My goal was to find, among 11 crystals of space group Imm2, one whose longitudinal speed of sound comes to 3.935 km/s within 0.090 km/s. I ran PET-OMat-S calculations in UPET for one candidate at a time.

For guidance I used the known mean atomic mass of each candidate, given in this table.

| candidate | mean atomic mass (u) |
|---|---|
| LaCeAl2Si2 | 64.86 |
| Fe2CoNi | 57.33 |
| Al2GaIn2N5 | 42.34 |
| Eu2MnCrBi4 | 155.85 |
| CoPdPt | 120.14 |
| GePb3C2 | 119.71 |
| AlIn2SbAs2 | 88.04 |
| MnFeNi2 | 57.04 |
| La2Pt2SiGe | 128.12 |
| GaIn2Sb3 | 110.77 |
| Si2Ge2SnC | 55.36 |

I chose with one rule in mind: for crystals of space group Imm2, earlier results show the mean atomic mass and the longitudinal speed of sound mostly move in opposite directions, so a higher mean atomic mass points to a lower longitudinal speed of sound.

I began with GaIn2Sb3 and found a longitudinal speed of sound of 3.437 km/s.

Too low. Next I took LaCeAl2Si2, whose mean atomic mass is lower (64.86 u), and got 5.475 km/s.

A linear estimate from the two latest results gives a mean atomic mass near 99.55 u. I picked AlIn2SbAs2, whose mean atomic mass of 88.04 u is closest, and found 4.117 km/s.

The search has come up empty. From what I have computed so far, and from the rule that steered the search, the mean atomic mass of the crystal we are after ought to lie between 88.04 u and 110.77 u. None of the untried candidates has a value there. For AlIn2SbAs2 I found 4.117 km/s, which is the closest result.